Among 10 crystals of space group P-3m1, a crystal is sought whose effective hole mass equals 0.884 mₑ to within 0.040 mₑ. Candidates are calculated one after the other with LDA in Quantum ESPRESSO. The calculations were performed on structures relaxed beforehand with PBEsol.

For each candidate, the band gap has been obtained in earlier calculations. These values are as follows.

```
candidate   band gap (eV)
Y2O3                 4.10
Ba3Nb2PbO9           2.13
Ba3SrTa2O9           3.37
Be2CdN2              1.34
ZnBe2N2              3.34
Hf2TiO6              1.82
LaScAl2O6            3.55
Sc2GaN3              0.69
CaBe2N2              1.83
MgBe2N2              4.07
```

The choice is guided by earlier results for crystals of space group P-3m1, in which those with a larger band gap mostly also have a larger effective hole mass.

The first candidate is Ba3Nb2PbO9, whose effective hole mass comes out as 0.590 mₑ.

This is too low, so a crystal with a larger band gap is taken next: ZnBe2N2, whose band gap is 3.34 eV. It gives 0.622 mₑ.

As the value falls short of the target, the next candidate is chosen with a larger band gap. This is Y2O3 (4.10 eV), which yields 0.873 mₑ.

The search is complete, since this crystal meets the target, 0.884 mₑ.